The aim is to find the biaxial strain in the (010) plane that brings the volume per atom of Ba2TaBiO6 (C2/m) to 15.240 Å³, within a tolerance of 0.060 Å³. The calculations are carried out with r2SCAN in VASP 6.6.1. No settings other than -3, -1.5, 0, +1.5 and +3 % could be computed in this series.

The series began at 0 %, with a result of 15.802 Å³. The present result is too high, and because stretching a crystal usually gives it more volume, the appropriate side of the range is clear. The next run, at -3 %, returned 15.259 Å³. This result falls within the accepted tolerance around the target of 15.240 Å³. No further setting was tested.